Target: a band gap of 0.64 eV, within 0.03 eV, among 8 crystals that contain antimony. Candidates are run one by one with HSE06+D3(BJ)-ATM in the unnamed plane-wave code. The structures used here were relaxed with PBEsol in advance.

Each candidate's mean atomic mass is known beforehand, as listed below.

| candidate | structure | mean atomic mass (u) |
|---|---|---|
| Ga2InSb3 | I-4m2 | 103.26 |
| Ga4In4Bi4Sb3As | R3m | 125.89 |
| Ga2In2Bi2SbAs | R3m | 122.97 |
| GaInBiSb | R3m | 128.82 |
| Ga4In4Bi4SbAs3 | R3m | 120.04 |
| AlGa2In3Sb6 | C222 | 103.45 |
| In6SbAs2P3 | P31m | 87.79 |
| AlIn2Sb3 | Imm2 | 103.65 |

Earlier results for crystals that contain antimony show that those with a higher mean atomic mass mostly have a smaller band gap. This guides the choice here. First: GaInBiSb, with a band gap of 0.00 eV. That is too low, so a crystal with a lower mean atomic mass is next: AlGa2In3Sb6, at 103.45 u. It gives 0.66 eV. This is the crystal that was sought, and the search ends.